There are 11 crystals of space group P3m1 to choose from. The aim is a maximum zone-centre phonon frequency without LO shift of 142 cm⁻¹, within 30 cm⁻¹. Candidates are calculated one after the other with MACE-MPA-0 in MACE 0.3.16. For each candidate, earlier calculations provide the mean nearest-neighbour distance. The table collects these values.

```
candidate   mean nearest-neighbour distance (Å)
TiAl2Mo3C2                                2.269
ZnSnAsP                                   2.495
LiSbS2                                    2.502
B6Sb2P3N                                  1.952
TaGeSnC                                   2.290
YZr2Ti                                    3.076
TiPb2C3                                   2.058
MnWAsP                                    2.359
TaV4CN4                                   2.104
AuPd3SnBi                                 2.806
Al3FePt4                                  2.569
```

Within crystals of space group P3m1, crystals with a larger mean nearest-neighbour distance mostly show a lower maximum zone-centre phonon frequency without LO shift. This comes from earlier results. It guides which candidate we try.

1. We start with TiPb2C3. The calculation gives 1067 cm⁻¹.
2. The value is too high. We therefore choose a crystal with a larger mean nearest-neighbour distance. That crystal is YZr2Ti, with 3.076 Å. It gives 156 cm⁻¹.

This value is close enough to 142 cm⁻¹. The search is complete after two runs.